The goal is an electron affinity of 5.050 eV for ZnSnN2 (Pca2_1), within 0.020 eV. We change the thickness of a film with (100) faces and calculate the electron affinity with PBE+D3(BJ), using CP2K 2026.2. The crystal structures were relaxed beforehand with another method, PBE. You can run the calculation at 5.9, 8.9, 11.8 and 14.8 Å, but at no other setting.

We start at 11.8 Å. The result is 5.009 eV.
This falls short of the target. One point is not enough to choose a direction. At 8.9 Å we get 4.897 eV.
The last step went the wrong way. So we try 14.8 Å, on the other side. This gives 5.056 eV.
This is within the tolerance, so the search ends.